Which of the 8 crystals of space group P4mm that contain oxygen has a shear modulus of 23 GPa, within 2 GPa? To answer this, candidates were calculated one after another with r2SCAN in the unnamed plane-wave code. Earlier calculations provide the volume per atom of each candidate. These are collected in the following table.

| candidate | volume per atom (Å³) |
|---|---|
| ZrTiPb2O6 | 13.7 |
| Ba2TiPbO6 | 14.4 |
| GeSnO2 | 15.9 |
| CaSnO2 | 17.8 |
| TaNbP2O10 | 12.0 |
| BaSnO2 | 18.6 |
| HfTiPb2O6 | 13.6 |
| NaTi2BiO6 | 12.6 |

Earlier data for crystals of space group P4mm that contain oxygen suggest that the volume per atom and the shear modulus vary in opposite directions: where the volume per atom is larger, the shear modulus is mostly lower. The choice of candidates followed this pattern. We began with NaTi2BiO6, for which the shear modulus was calculated to be 34 GPa. With the result above the target, the search moved to HfTiPb2O6, whose volume per atom is larger at 13.6 Å³, and obtained 51 GPa. Against expectation, HfTiPb2O6 took the value further from the target. The volume per atom therefore does not determine the outcome on its own, and the search proceeded. Since the value was too high, GeSnO2 was calculated next, its volume per atom of 15.9 Å³ being larger. The result was 23 GPa. As the value lies within the tolerance, this is the crystal sought, found after three runs.